Searching elemental crystals for one with a wanted maximum zone-centre phonon frequency without LO shift

The question was which of 16 elemental crystals comes to a maximum zone-centre phonon frequency without LO shift of 1295.91 cm⁻¹, within 50.00 cm⁻¹. I calculated the maximum zone-centre phonon frequency without LO shift one candidate at a time with PET-OMAD-S in UPET 0.3.1. The table below lists the volume per atom of each candidate, taken from earlier calculations.

| candidate | structure | volume per atom (Å³) |
|---|---|---|
| Nb | hcp | 18.1 |
| Ge | diamond | 22.8 |
| Ti | P6/mmm | 16.5 |
| Ir | R-3m | 14.0 |
| Al | P6_3/mmc | 16.2 |
| C | P6_3/mmc | 5.6 |
| Sr | hcp | 52.1 |
| Pb | hcp | 30.0 |
| As | R-3m | 20.7 |
| Zr | hcp | 22.5 |
| Ag | P6_3/mmc | 16.6 |
| Cd | hcp | 21.0 |
| Cs | hcp | 115.5 |
| Cu | R-3m | 11.3 |
| Cu | hcp | 11.3 |
| C | diamond | 5.6 |

Among elemental crystals, a larger volume per atom has mostly gone with a lower maximum zone-centre phonon frequency without LO shift in earlier results, which helped decide which candidate to try. The search began with Nb, at 201.56 cm⁻¹. Since the result was below the target, I moved to C (P6_3/mmc), with a smaller volume per atom of 5.6 Å³, and got 1280.88 cm⁻¹. That matches 1295.91 cm⁻¹, so this crystal is the one the search was after.